Volume per atom of Ga2In4As3P3 (Cm) as a function of biaxial strain in the (001) plane

The aim is to find the biaxial strain in the (001) plane at which the volume per atom of Ga2In4As3P3 (Cm) reaches 24.640 Å³, within 0.030 Å³. This is determined from PET-MAD-S 1.6 calculations in UPET. Results can be obtained for -1.5, -1, -0.5 and 0 %, and for no setting in between or beyond.

A first run at 0 % yields 25.125 Å³. The next run uses -1 % and gives 24.788 Å³. It was chosen because the value so far is too high and stretching a crystal usually gives it more volume.

A linear estimate based on the last two runs gives roughly -1.44 %. The next run uses -1.5 %, nearest to that, and yields 24.620 Å³. This run is within the tolerance. No further settings are tried.